The aim is to find, among 11 crystals of two elements, one with a shear modulus of 137.1 GPa within 5.0 GPa. Candidates are calculated one by one using MACE-MPA-0 in MACE. For reference, the table below lists the mean nearest-neighbour distance of every candidate, taken from earlier calculations.

```
candidate,mean nearest-neighbour distance (Å)
LaGa2 (P6/mmm),2.7870
SmY (NiAs type),3.5739
CrMo3 (Fm-3m),2.6719
NbSi2 (P6_222),2.5949
Rh8Mo (I4/mmm),2.6878
CrSi2 (P6_422),2.4454
GaSb (wurtzite),2.6824
HfC (rock salt),2.3253
Ta2C (P-31m),2.1859
Ti2W3 (C2/m),2.7283
NaPb (P4/mmm),3.4156
```

The choice of candidate is guided by earlier results for crystals of two elements: in these, the mean nearest-neighbour distance and shear modulus mostly move in opposite directions, so a larger mean nearest-neighbour distance points to a lower shear modulus.

The first candidate is CrMo3, with a calculated shear modulus of 107.9 GPa. As the value falls short of the target, a crystal with a smaller mean nearest-neighbour distance is chosen next. This is CrSi2, at 2.4454 Å, and the result is 138.7 GPa. This is the crystal the search was looking for, so it ends here.